The question is which share of Ga replaced by Al brings the density of LaGaO3 (R-3c) to 7.019 g/cm³ within 0.030 g/cm³. I calculate this with MACE-MPA-0 in MACE. Runs were possible only at 0, 25, 50, 75 and 100 %, so the answer is limited to these settings.

I start at 50 %, which gives 6.710 g/cm³. The value is too low. With only one run the direction is unknown, so I try 0 % next, which gives 7.026 g/cm³. That is close enough to the target of 7.019 g/cm³, and the search ends here. An interpolation between runs puts exactly 7.019 g/cm³ at about 1.1 %.